The aim is to find, among 8 crystals that contain gallium, a crystal with a net spin moment per atom of 1.22 μB within 0.01 μB. Candidates are calculated one after another with r2SCAN in the unnamed code. Structural relaxation was done beforehand, with PBEsol. Below, the density of states near the Fermi level of each candidate is given as found in earlier calculations.

| candidate | DOS within 0.2 eV of the Fermi level (states/eV per atom) |
|---|---|
| Mn2GaCo4Pb (R-3m) | 0.6 |
| Mn2GaCo4Ge (R-3m) | 0.4 |
| MnGaCo2 (Heusler) | 0.6 |
| Ga2FeTe4 (P-42m) | 0.0 |
| Mn6GaSn (P-6m2) | 0.8 |
| MnGaFeAs (P2_1) | 0.5 |
| MnGaNi2 (I4/mmm) | 0.4 |
| GaFe2BiO6 (R3) | 0.3 |

Within crystals that contain gallium, those with a higher density of states near the Fermi level have mostly shown a larger net spin moment per atom in earlier results, and this guides the search. The first candidate is MnGaFeAs, and its net spin moment per atom comes out as 1.04 μB. Too low. A higher density of states near the Fermi level should help, so Mn2GaCo4Pb (0.6 states/eV per atom) comes next and yields 1.23 μB. That matches the target of 1.22 μB, so this is the crystal that was sought.